Using VASP 6.6.1 with rSCAN, a series of runs for TiSi6C7 (R3m) was made to locate the strain along [0001] under uniaxial stress that gives a minimum direct gap of 1.71 eV to within 0.01 eV. For every crystal, the structure entering these calculations had first been relaxed with PBEsol. At -1.5, -0.75, 0, +0.75 and +1.5 %, and at no other setting, runs could be performed.

At 0 %, the initial value is 1.68 eV.
A second run at +0.75 % is needed, since the first value lies below the target and says nothing about the direction. It returns 1.65 eV.
A straight line through the last two runs reaches the target at about −0.75 %. The nearest available setting is −0.75 %, which gives 1.71 eV.
This lies within the tolerance, so the search ends here.

For reference, the runs discussed above are summarized below in chronological order.

| strain (%) | minimum direct gap (eV) |
|---|---|
| 0 | 1.68 |
| 0.75 | 1.65 |
| −0.75 | 1.71 |